### Ti2CoSi (F-43m): the biaxial strain in the (001) plane for a given density

This search looks for the biaxial strain in the (001) plane that gives Ti2CoSi (F-43m) a density of 5.67 g/cm³ ± 0.01 g/cm³. The runs are made with PBE in VASP 6.6.1. The available settings are limited to -2, -1, 0, +1 and +2 %.

The first run is at 0 % and gives 5.57 g/cm³. So far the value is too low. It is known that stretching a crystal usually lowers its density. This points to -1 % as the next setting. The result is 5.63 g/cm³. Joined by a straight line, the last two runs reach the target at about -1.7 %. So the next run is at -2 %, the nearest setting available. It gives 5.67 g/cm³. The result is close enough to the target. No further runs are needed.

The runs, in the order in which they were made, are as follows.

\begin{tabular}{lr}
\hline
strain (\%) & density (g/cm³) \\
\hline
0 & 5.57 \\
-1 & 5.63 \\
-2 & 5.67 \\
\hline
\end{tabular}